# Finding the biaxial strain in the (0001) plane that gives Zn2TeS (P3m1) a wanted density

Question: at what biaxial strain in the (0001) plane is the density of Zn2TeS (P3m1) equal to 5.222 g/cm³, within 0.010 g/cm³? Method: PBEsol calculations with Quantum ESPRESSO. The choice is limited to -3, -2, -1 and 0 %, the only settings at which runs can be made.

The first run, at −3 %, gives 5.371 g/cm³. The value is too high. Since stretching a crystal usually lowers its density, the next setting to try is −1 %, which gives 5.219 g/cm³. The result is within the tolerance, so no more runs are needed. The search took two runs.